**Search for the strain along [001] under uniaxial stress that sets the volume per atom of Mo2SbS2 (P2_1/m)**

The aim is to find the strain along [001] under uniaxial stress at which Mo2SbS2 (P2_1/m) has a volume per atom of 18.297 Å³, within 0.010 Å³. The volume per atom is calculated with PET-OMAD-S in UPET 0.3.1. Calculations are available only at -3, -2, -1 and 0 %.

A first calculation at 0 % gives 18.378 Å³. The value so far is too high. Since stretching a crystal usually gives it more volume, the next setting is −1 %, which gives 18.298 Å³. This run is within the tolerance, and the search concludes after two runs.